Among 12 films with (110) faces, we look for one with a surface energy of 0.85 J/m², to within 0.09 J/m². Candidates are calculated one after another with LDA in VASP 6.6.1.

The following table lists the mean nearest-neighbour distance of each candidate, known from earlier calculations.

| candidate | crystal structure | film | mean nearest-neighbour distance (Å) |
|---|---|---|---|
| HfTiN2(110) | P4/mmm | 6.5 Å | 2.11 |
| HfTi2N2O(110) | I4mm | 8.6 Å | 2.07 |
| Fe2CoNiB2(110) | Fmm2 | 3.5 Å | 1.95 |
| SrSi2(110) | I4_1/amd | 6.1 Å | 2.58 |
| VN(110) | zinc blende | 10.8 Å | 1.84 |
| ScInN2(110) | P4/mmm | 6.8 Å | 2.21 |
| ZrSiO4(110) | I4_1/amd | 9.3 Å | 1.71 |
| AlRe2B2(110) | Cmmm | 8.8 Å | 2.07 |
| MgAg(110) | CsCl type | 6.9 Å | 2.76 |
| CeTe(110) | CsCl type | 10.6 Å | 3.20 |
| Al2CuRu(110) | P4/mmm | 6.4 Å | 2.53 |
| InAlN2(110) | I-42d | 9.9 Å | 1.91 |

The choice is guided by earlier results for films with (110) faces: in these, a larger mean nearest-neighbour distance mostly comes with a lower surface energy.

For HfTiN2(110), the first candidate, the calculated surface energy is 1.76 J/m². To lower the result, SrSi2(110) is taken next, with a larger mean nearest-neighbour distance of 2.58 Å. It gives 0.86 J/m². The tolerance is met, and the search ends with this crystal.